The search seeks, among 14 films that contain chlorine, one with an electron affinity of 3.05 eV to within 0.10 eV, calculating each candidate in turn with PBEsol in GPAW 26.7.0. The band gap of each candidate, known from earlier calculations, is listed below.

```
candidate         crystal structure                     film  band gap (eV)
Bi4PClO4(010)                  C2/m                    3.8 Å           0.96
RbCl(110)                 CsCl type                    8.2 Å           4.23
CsAgCl2(001)                   Cmcm                    8.3 Å           2.71
BaSrBiCl(110)                P4/mmm                   13.2 Å           0.27
Rb2PdCl6(111)                 Fm-3m                   17.1 Å           1.28
Cs2NaInCl6(110)               Fm-3m                   11.1 Å           2.99
CsICl2(10-10)                  R-3m                    3.6 Å           2.89
Sr2Ca2H7Cl(010)                   –  14 Å, Cl at the surface           2.96
Na3Li3I2Cl4(110)               P2/m                   10.4 Å           3.31
TlBiCl4(010)                   Cmmm                   15.2 Å           1.65
ZnCdNCl(11-20)                  R3m                    3.5 Å           1.68
PbHCl(11-20)               P6_3/mmc                    3.9 Å           1.06
LiAgCl2(11-20)                 R-3m                    5.6 Å           2.21
K5Br2Cl3(100)                  Immm                    9.0 Å           4.20
```

For films that contain chlorine, earlier results indicate that the electron affinity mostly falls as the band gap rises: a larger band gap usually means a smaller electron affinity. This informs the selection.

1. The first calculation, of Bi4PClO4(010), yields 3.40 eV.
2. Too high, so the search turns to a larger band gap, choosing PbHCl(11-20) (1.06 eV), which gives 3.84 eV.
3. The value for PbHCl(11-20) runs against the expected trend, and band gap alone does not determine the outcome. To lower the result, ZnCdNCl(11-20), with a larger band gap of 1.68 eV, is calculated next: 4.03 eV.
4. Contrary to the rule of thumb, ZnCdNCl(11-20) departs further from the target, showing that band gap does not decide alone. To lower the result, CsAgCl2(001), with a larger band gap of 2.71 eV, is calculated next: 2.70 eV.
5. From the last two results, a linear estimate gives a band gap of about 2.44 eV. The closest candidate left is LiAgCl2(11-20) (2.21 eV), which gives 3.11 eV.

This crystal meets the criterion, and the search concludes after five runs.